## Lattice parameter a of FeNi (P4/mmm) as a function of pressure

At which pressure does FeNi (P4/mmm) reach a lattice parameter a of 2.475 Å, within 0.004 Å? Runs with PBE in GPAW 26.7.0 answer this. We can compute at 0, 5, 10 and 20 GPa, and at no setting in between.

The first calculation, at 0 GPa, returns 2.517 Å. Current result: too high. Because pressure usually shortens the lattice parameters, 10 GPa is the setting to try next. The run gives 2.474 Å.

Close enough to the target of 2.475 Å. Search finished. For exactly 2.475 Å, interpolation gives about 9.77 GPa.